Task: among 17 crystals that contain indium, find one with a density of states near the Fermi level of 0.57 states/eV per atom, within 0.02 states/eV per atom. Each candidate is calculated separately with r2SCAN in VASP.

Before starting, look at the mean nearest-neighbour distance of the candidates, which earlier calculations provide:

| candidate | structure | mean nearest-neighbour distance (Å) |
|---|---|---|
| SrMnInO4 | I4mm | 2.032 |
| AlGaInSb3 | I4mm | 2.748 |
| HfInFeCo | F-43m | 2.673 |
| InAuSn | P3m1 | 2.809 |
| ScInPt2 | Heusler | 2.839 |
| In2NiO4 | I4/mmm | 1.971 |
| InCuPd2 | Heusler | 2.711 |
| InAu4Sn2Sb | I4/mmm | 2.823 |
| ZrTaInC | P-6m2 | 2.444 |
| InCoAgAu | F-43m | 2.807 |
| LiIn2F6 | P321 | 2.011 |
| In5Pb3 | C222 | 3.233 |
| AlInAu2Sb4 | P222 | 2.826 |
| Ga2InBi2Sb | P3m1 | 2.733 |
| Ba2VInO6 | P4/mmm | 2.134 |
| InAuPd2 | Heusler | 2.792 |
| In2SbP | P4/mmm | 2.907 |

For crystals that contain indium, the mean nearest-neighbour distance and the density of states near the Fermi level mostly rise together in earlier results, with a larger mean nearest-neighbour distance going with a higher density of states near the Fermi level. The choice below follows this.

As a first candidate, HfInFeCo gives 0.24 states/eV per atom. With the value below the target, In2SbP is chosen for its larger mean nearest-neighbour distance of 2.907 Å. It yields 0.57 states/eV per atom. Here the search ends, since this is the crystal we wanted.